Which of 10 crystals of space group P4/mmm that contain oxygen has a volume per atom of 11.2 Å³, to within 0.1 Å³? To answer this, candidates are calculated one after another with r2SCAN in VASP. For all candidates, the mean atomic mass is available in advance, as shown below.

| candidate | mean atomic mass (u) |
|---|---|
| KScHf2O6 | 54 |
| LiLaRu2O6 | 44 |
| BaSr2Zr3O9 | 49 |
| SrHfTi2O6 | 46 |
| BaCaTi2O6 | 37 |
| Zr2CO | 53 |
| Sr3Hf2TaO9 | 63 |
| Sr2LaTaO6 | 59 |
| Ca2Ni2O5 | 31 |
| Mg5HgO6 | 35 |

In earlier results for crystals of space group P4/mmm that contain oxygen, the crystals with a higher mean atomic mass mostly also have a larger volume per atom. The search makes use of this.

For BaSr2Zr3O9, the first candidate, the volume per atom comes out as 14.5 Å³. The value is above the target. A lower mean atomic mass is therefore sought, and Ca2Ni2O5 (31 u) is calculated next, giving 11.1 Å³. This result matches the target within the tolerance, so the crystal is the one being looked for. The search required two runs.